### Y3AlIn4N8 (C222): lattice parameter b against share of In replaced by Ga

The task is to find the share of In replaced by Ga for which the lattice parameter b of Y3AlIn4N8 (C222) equals 9.17 Å, allowing 0.02 Å. Runs are done with PBEsol in VASP. The available settings are 0, 25, 50, 75 and 100 %. No runs are possible between or beyond them.

Run 1, at 75 %, gives 8.57 Å. That is below the target. With only one point the direction is unclear, so a second run at 25 %, giving 9.17 Å. That meets the target of 9.17 Å within tolerance. No further runs needed.